Which of 10 films with (010) faces that contain sulfur has an ionisation energy of 5.7 eV, within 0.1 eV? To answer this, LDA calculations in CP2K 2026.2 were run for one candidate at a time. All structures were taken from prior relaxations with PBEsol.

The table below records the band gap of each candidate, taken from earlier calculations.

```
candidate,crystal structure,film,band gap (eV)
NaBS2(010),P2_1/c,8.2 Å,2.04
GaCuSeS(010),Cc,7.7 Å,1.18
Ge5Te4S(010),Cm,6.1 Å,0.50
Zn4SeS3(010),Cm,9.6 Å,2.34
Ge3TeSeS(010),Cm,5.9 Å,0.58
Ga10Hg5Se6S4(010),–,"9 Å, S at the surface",0.83
Ga2S3(010),Cc,9.6 Å,1.72
Ge5Te2Se2S(010),Cm,8.0 Å,0.71
CaZrS3(010),Pnma,7.4 Å,1.31
Pb5Te2Se2S(010),R3m,6.6 Å,0.47
```

Among films with (010) faces that contain sulfur, a larger band gap had mostly gone with a higher ionisation energy in earlier results. The search used this as a guide, within films with (010) faces that contain sulfur only. The first calculation, for Ge3TeSeS(010), returned 4.9 eV. Too low. A larger band gap was sought, and Ga2S3(010), at 1.72 eV, gave 6.1 eV. Linear estimate of the band gap at the target: about 1.34 eV. Nearest remaining candidate: CaZrS3(010) (1.31 eV). Result: 5.7 eV. The match was found here, after three runs.